# Locating a target ionisation energy among films with (110) faces that contain selenium

The question is which of 9 films with (110) faces that contain selenium has an ionisation energy of 5.91 eV, within 0.05 eV. The ionisation energy is calculated with LDA in CP2K, one candidate at a time. Earlier calculations give the mean nearest-neighbour distance of each candidate, as listed in the table below.

| candidate | crystal structure | film | mean nearest-neighbour distance (Å) |
|---|---|---|---|
| InAgSe2(110) | I-42d | 6.4 Å | 2.5428 |
| Cd2SeS(110) | P4/mmm | 5.5 Å | 2.6418 |
| AlAgSe2(110) | I-42d | 6.3 Å | 2.3901 |
| CdSe(110) | zinc blende | 6.5 Å | 2.5766 |
| Ga2Cu2Te3Se(110) | – | 8 Å, Se at the surface | 2.4501 |
| Ti3Sn3Se2S10(110) | – | 8 Å, Se at the surface | 2.3828 |
| Na2Se(110) | antifluorite | 4.8 Å | 2.7876 |
| GaAgSe2(110) | I-42d | 6.3 Å | 2.4017 |
| SnSe(110) | rock salt | 8.4 Å | 2.7411 |

Earlier results for films with (110) faces that contain selenium show that those with a larger mean nearest-neighbour distance mostly have a lower ionisation energy. The choice of candidate follows this rule.

The first candidate is Ti3Sn3Se2S10(110), with an ionisation energy of 6.18 eV.

Since the result is too high, Ga2Cu2Te3Se(110) is taken next, with its larger mean nearest-neighbour distance of 2.4501 Å. It gives 5.02 eV.

A linear estimate from the last two results places the target near a mean nearest-neighbour distance of 2.3985 Å. The closest remaining candidate is GaAgSe2(110) (2.4017 Å), which gives 5.81 eV.

The last two results, joined by a straight line, point to a mean nearest-neighbour distance of about 2.3956 Å. Of the remaining crystals, AlAgSe2(110), with 2.3901 Å, is closest and gives 5.88 eV.

This is the crystal in question, and no further candidates need be examined.